Target: a c-axis phonon-limited resistivity at 300 K of 20 μΩ cm within 1 μΩ cm, among 14 crystals that contain niobium. Each candidate was calculated individually with PBEsol using the unnamed code.

For each candidate, the Drude plasma energy is available from earlier calculations and is given in the following table.

```
candidate  structure  Drude plasma energy (eV)
Ti2NbCN2        P3m1                      6.31
NbNiGe        P6_3mc                      2.50
TaNbMoP3        P3m1                      3.49
NbW2CN2        P-6m2                      4.61
TaNbC2          R-3m                      7.22
Nb2C       CdI2 type                      3.19
TiNbB           P3m1                      3.47
TaNbMo          I4mm                      7.24
TiNbMoC2         R3m                      4.11
TiNbC2          R-3m                      5.80
NbW3          P4/mmm                      7.32
NbAlRh2       P4/mmm                      6.31
Zr2NbCN2        P3m1                      6.50
TiNbAl2       I4/mmm                      4.73
```

Among crystals that contain niobium, a higher Drude plasma energy has mostly gone with a lower c-axis phonon-limited resistivity at 300 K in earlier results, and the selection was made accordingly.

For Nb2C, the first candidate, the calculated c-axis phonon-limited resistivity at 300 K is 34 μΩ cm. This is above the target, so a crystal with a higher Drude plasma energy was chosen next: NbW2CN2, whose Drude plasma energy is 4.61 eV. It gives 16 μΩ cm. A straight line through the last two results puts the target at a Drude plasma energy of about 4.29 eV. Of the remaining candidates, TiNbMoC2 (4.11 eV) comes nearest and gives 20 μΩ cm. The result matches the target of 20 μΩ cm within the tolerance, so this is the crystal sought.